Finding the strain along [100] under uniaxial stress that gives Fe2Ni9Pt (Cmmm) a chosen volume per atom

We want to find the strain along [100] under uniaxial stress at which Fe2Ni9Pt (Cmmm) has a volume per atom of 11.18 Å³, give or take 0.01 Å³. To get there we run EAM calculations in LAMMPS. The list of possible settings is short: -1.6, -0.8, 0, +0.8 and +1.6 %. Nothing outside that list can be run.

The first run is at +0.8 %, and it gives 11.14 Å³.

Here the physics tells us where to go: stretching a crystal usually gives it more volume. Our value is too low, so we step to +1.6 % and get 11.17 Å³. That is within the tolerance of the target, so the search ends here.